The biaxial strain in the plane normal to [001] at which the pressure of W (bcc) attains -14 GPa, to within 2 GPa, is to be determined. For this purpose, calculations are carried out with PBE using the unnamed plane-wave code. The settings open to calculation are restricted to -4.64, -3.42, -3.08, -0.99, +0.94 and +4.55 %.

A first calculation is made at +0.94 %, giving -3 GPa. Because the current result is too high and stretching a crystal lowers the pressure in it, the search proceeds to +4.55 %. The value found there is -14 GPa. This is within the tolerance, and the search ends.